**Finding the pressure that gives ZnSn3O4 (P4mm) a wanted density**

The question is which pressure gives ZnSn3O4 (P4mm) a density of 6.625 g/cm³, allowing a deviation of 0.040 g/cm³. I answer it with the unnamed code, at the r2SCAN+rVV10 level. For this question I am restricted to runs at 0, 1.5, 3, 4.5 and 6 GPa.

I start at 0 GPa and obtain 5.913 g/cm³. With the value too low at this point, I use the fact that pressure raises the density. Accordingly I run 3 GPa next, which gives 6.429 g/cm³. The linear estimate through the last two points is 4.1 GPa. Taking the nearest available setting, 4.5 GPa, I obtain 6.612 g/cm³. This result lies close enough to 6.625 g/cm³, and the search ends after three runs.